### Shear modulus of Si (diamond) as a function of share of Si replaced by C

The question addressed here is at which share of Si replaced by C the shear modulus of Si (diamond) comes to 275 GPa, allowing a deviation of 20 GPa. Calculations with PBEsol, run in GPAW, are used to answer it. Because runs are possible only at 0, 12.5, 50, 75 and 100 %, any setting outside this list lies beyond what the data set can address.

At 100 %, the starting point, the calculation yields 530 GPa. The search began at one end of the settings, where the result turned out too high. Only one direction was left open after that, and the following run, at 50 %, gave 185 GPa. A linear estimate from the last two runs places the target near 63 %, so the next run is made at the nearest available setting, 75 %. It yields 263 GPa. With this the search was complete, since the result is within the tolerance.